This entry tracks a search for the pressure that brings the Debye temperature of CdS (wurtzite) to 212.94 K, within 2.00 K, using PBEsol calculations in VASP. Bear in mind that we can only look at 0, 1.5, 3, 4.5 and 6 GPa, since those are the settings for which runs can be done here.

The first run, at 4.5 GPa, gives 188.94 K. The result lies below the target. To learn which way to move, a second run was made at 6 GPa, and it gives 174.86 K. A straight-line estimate through the last two runs lands at about 1.9 GPa. Since 1.5 GPa is the nearest available setting, that was run next, giving 209.99 K. The direction was right, but the step fell short. The next run, at 0 GPa, gives 217.83 K. Neither 0 GPa nor 1.5 GPa gives a result within the tolerance, although these two neighbours enclose the target of 212.94 K. A straight line between their results reaches the target near 0.9 GPa. The best available setting is 1.5 GPa, which gives 209.99 K.